**Strain along [100] under uniaxial stress needed for a chosen uniaxial stress in AgMo (Cmmm)**

The question is which strain along [100] under uniaxial stress gives AgMo (Cmmm) a uniaxial stress of 0.572 GPa, within 0.060 GPa. It was answered by calculations with PBE in CP2K 2026.2. Calculations are available only at the following settings: -2.4, -1.2, +1.2 and +2.4 %.

A first calculation at −2.4 % yields −1.012 GPa.

The value so far is too low. Since more stretching needs more tensile stress, the next setting to try is −1.2 %, which gives −0.476 GPa.

A straight-line estimate through the last two runs lands at about +1.1 %. Since +1.2 % is the nearest available setting, that was run next, giving 0.395 GPa.

The direction was right, but the step fell short. The next run, at +2.4 %, gives 0.698 GPa.

Here the available settings are simply too coarse. The target of 0.572 GPa falls between neighbouring settings +1.2 % and +2.4 %, and neither result is within the tolerance. Interpolating in a straight line gives about +1.9 %. The closest actual result is 0.698 GPa, for +2.4 %.

For reference, here are the runs from this entry in the order in which they were done.

| strain (%) | uniaxial stress (GPa) |
|---|---|
| −2.4 | −1.012 |
| −1.2 | −0.476 |
| 1.2 | 0.395 |
| 2.4 | 0.698 |